**The elastic constant C13 of crystals of space group P4/mmm that contain molybdenum and the search for a target value**

Among 11 crystals of space group P4/mmm that contain molybdenum, we looked for an elastic constant C13 of 136.0 GPa, within 3.0 GPa. The elastic constant C13 was computed with PBEsol in the unnamed code for one candidate at a time.

The table below lists the formation energy of each candidate from earlier calculations.

\begin{tabular}{lr}
\hline
candidate & formation energy (eV/atom) \\
\hline
WMoSi2Ge2 & -0.318 \\
PdMoSi2 & -0.360 \\
Ta5Mo3 & -0.162 \\
Ti3Ru2Mo & -0.530 \\
Ta5W4Mo & -0.123 \\
Co2RuMo & -0.023 \\
NbMo2 & -0.104 \\
Nb5Mo3 & -0.110 \\
NbCo6Mo & -0.080 \\
Co2AgMo & 0.423 \\
NbMo5 & -0.059 \\
\hline
\end{tabular}

Earlier results for crystals of space group P4/mmm that contain molybdenum show that those with a higher formation energy mostly have a higher elastic constant C13. We used this to guide the choice.

The first candidate is Co2RuMo. Its elastic constant C13 is 206.9 GPa.

The result exceeds the target. Ti3Ru2Mo, with its lower formation energy of -0.530 eV/atom, gives 135.9 GPa.

This is the crystal that was sought.